For Zr2HfTiO8 (P-42m), the volume per atom should reach 10.911 Å³, give or take 0.010 Å³. The setting varied is the strain along [001] under uniaxial stress, and each run uses PET-MAD-S 1.6 in UPET 0.3.1. Runs are available only at the following settings: -1.5, 0, +1.5 and +3 %.

The first calculation is done at 0 % and comes out at 10.843 Å³. At this point the value is too low. We know that stretching a crystal usually gives it more volume. Following that, the next choice is +3 %, and the result is 10.991 Å³.

A linear estimate from the last two runs points to about +1.4 %. The run is made at +1.5 %, the nearest available setting, and yields 10.912 Å³. This is close enough to 10.911 Å³, so no further runs are needed.

The table below lists all of these runs in the order in which they were made.

| strain (%) | volume per atom (Å³) |
|---|---|
| 0 | 10.843 |
| 3 | 10.991 |
| 1.5 | 10.912 |